For Ti4CrN3 (P6_3/mmc), find the biaxial strain in the (0001) plane that gives a strain normal to the plane of 0.307 %, within 0.060 %. Method PET-OMat-S, program UPET 0.3.1. Only -1, -0.5, +0.5 and +1 % are available as settings.

The first setting, +0.5 %, gives -0.289 %. A crystal that is stretched in a plane usually gets thinner across it. With the value too low, this points to -0.5 %, which gives 0.308 %. That meets the target of 0.307 % within tolerance after two runs. Search complete. An interpolation between runs puts exactly 0.307 % at about -0.498 %.